For 14 films with (010) faces I look for an ionisation energy of 5.25 eV, allowing 0.10 eV. The ionisation energy is calculated in Quantum ESPRESSO with PBEsol, one candidate after another.

From earlier calculations, the candidates have the band gaps shown here.

```
candidate,crystal structure,film,band gap (eV)
Hg4TeSeS2(010),Cm,6.5 Å,0.751
SiGeO4(010),P2_1/c,8.6 Å,3.018
KCSN(010),Pbcm,16.4 Å,4.024
CaZnF4(010),Cmmm,14.1 Å,4.329
GaAuO3(010),Cc,6.3 Å,1.527
In3SbP2(010),Imm2,12.9 Å,0.453
Y2HfGeO7(010),Cm,4.6 Å,3.187
Ca2HF3(010),–,"7 Å, H at the surface",4.638
BiSbTe2S(010),Pm,10.5 Å,0.526
ScInCu2O4(010),C2/m,6.5 Å,0.921
Ba2Sn(010),Pnma,11.1 Å,0.230
ZnSiS3(010),Cc,11.1 Å,1.727
Mg4CdO5(010),Immm,6.5 Å,2.219
Al2In2As3P(010),Cm,8.2 Å,1.122
```

In earlier results for films with (010) faces, crystals with a larger band gap mostly had a higher ionisation energy. I rely on this when picking the next candidate.

In3SbP2(010) comes first and gives 4.61 eV. That is too low, so I turn to a crystal with a larger band gap: Al2In2As3P(010), whose band gap is 1.122 eV. It gives 5.22 eV. That meets the target: Al2In2As3P(010) gives 5.22 eV, after two runs in all.